At which biaxial strain in the (110) plane does Ba2ZrTiO6 (Fm-3m) have a mean nearest-neighbour distance of 2.2127 Å? A deviation of up to 0.0010 Å is accepted. The search uses PBE calculations run in CP2K. No runs can be made at settings other than -1.6, -0.8, 0, +0.8 and +1.6 %.

A first run at 0 % gives 2.2065 Å.
The last result was too low. It follows from physics that stretching a crystal usually moves its atoms apart. The search accordingly proceeds to +0.8 %. The run gives 2.2091 Å.
The last two results define a straight line. It meets the target near +1.91 %. The next run is at +1.6 %, the nearest available setting, and gives 2.2120 Å.
This value is within the tolerance around the target of 2.2127 Å. The search is complete after three runs.